At which strain along [001] under uniaxial stress does the band gap of LiF (rock salt) reach 8.59 eV, within 0.01 eV? This is determined by calculations with PBE in ABINIT. Only the settings 0, +1, +2 and +3 % are available for calculation.

At 0 %, 8.76 eV is obtained. With the first value too high and the first setting already at the edge of the range, all remaining candidates lie on one side. The run at +1 % followed, giving 8.71 eV.

By a straight line through the two latest results, the target lies at about +3.4 %. The run at +3 %, nearest to it, gives 8.60 eV. This falls within the tolerance, so no further settings were tried.

The runs are summarised in the following table, in order of execution.

```
strain (%)  band gap (eV)
0                    8.76
1                    8.71
3                    8.60
```